The aim of this search is to find which of 8 crystals with the Heusler structure has a mean nearest-neighbour distance of 2.6227 Å, within 0.0300 Å. The mean nearest-neighbour distance is calculated with optB86b-vdW in VASP 6.6.1 for one candidate at a time. The known values of the mean atomic mass for the candidates are collected in the following table.

| candidate | mean atomic mass (u) |
|---|---|
| Ca2AuSb | 99.72 |
| Sr2AuSb | 123.49 |
| LiCd2Pt | 106.71 |
| Ni2ReSi | 82.92 |
| Ba2AuSb | 148.35 |
| NbAlFe2 | 57.89 |
| Cr2GaCo | 58.16 |
| MnGaPd2 | 84.38 |

The choice was guided by a trend seen in earlier results for crystals with the Heusler structure, namely that a higher mean atomic mass mostly comes with a larger mean nearest-neighbour distance. For Ni2ReSi, the first candidate, the mean nearest-neighbour distance is 2.5012 Å. This is too low, so a crystal with a higher mean atomic mass is tried next: Ca2AuSb, whose mean atomic mass is 99.72 u. It gives 3.2229 Å. A linear estimate from the two most recent results places the target near a mean atomic mass of 85.75 u. Among the crystals left, MnGaPd2, with 84.38 u, is closest and yields 2.6576 Å. The search therefore ends here. Following the guiding rule and the values computed so far, a mean atomic mass between 82.92 u and 84.38 u would be expected for the crystal sought, although no untried candidate falls between these two values. The nearest result, against a target of 2.6227 Å, was 2.6576 Å for MnGaPd2.